We want the strain along [001] under uniaxial stress at which CsPbBr3 (cubic perovskite) has a mean nearest-neighbour distance of 3.14 Å, with a tolerance of 0.01 Å. Each run is an r2SCAN calculation in VASP. Runs can be done at -4.5, -3, -1.5 and 0 %, and at no other setting.

At 0 %, the first run gives 3.21 Å.

The next run uses −1.5 % and gives 3.19 Å. This choice follows from two facts: the value so far is too high, and stretching a crystal usually moves its atoms apart.

A linear estimate from the last two runs puts the target near −5.2 %. We use the closest available setting, −4.5 %. It gives 3.15 Å.

The result meets the target of 3.14 Å within the tolerance. The search stops here.